# Tuning the volume per atom of ZnAu (CsCl type) through the share of Zn replaced by Mg

Our aim is a volume per atom of 18.14 Å³ for ZnAu (CsCl type), within 0.09 Å³, by choosing the share of Zn replaced by Mg. We find the right setting through SevenNet-l3i5 calculations done with SevenNet. The settings open to us are limited to 0, 33.3, 66.7 and 100 %, so only these can be considered.

A first run at 0 % gives a value of 16.27 Å³. Since the first run sat at an extreme setting and gave too low a value, only one direction is left to search. The next run used 33.3 %. It gave 16.86 Å³. The last step went the right way but not far enough, so we go further, to 66.7 %. This gives 17.44 Å³. That step helped, though not enough, so we continue to 100 %. The result there is 18.10 Å³. Since this falls within the tolerance, the search ends after four runs.